I searched 8 crystals of space group Pnnm for a minimum direct gap of 3.41 eV within 0.05 eV. The minimum direct gap of each candidate was computed individually with PBE in GPAW.

Earlier calculations give the formation energy for every candidate, as shown below.

```
candidate  formation energy (eV/atom)
FeSe2                         -0.3572
PtO2                          -0.4727
RuSe2                         -0.4087
KNa2AuO2                      -1.0768
Al2O3                         -2.8560
La4S3N2                       -1.9272
RuAs2                         -0.3780
InS                           -0.5263
```

Among crystals of space group Pnnm, a higher formation energy has mostly gone with a smaller minimum direct gap in earlier results. This guided the choice of candidates.

1. I began with FeSe2, which gave 0.86 eV.
2. As the result was below the target, the next candidate needed a lower formation energy. Al2O3, with -2.8560 eV/atom, gave 3.44 eV.

That places the crystal within the tolerance, and the search among the candidates ended there.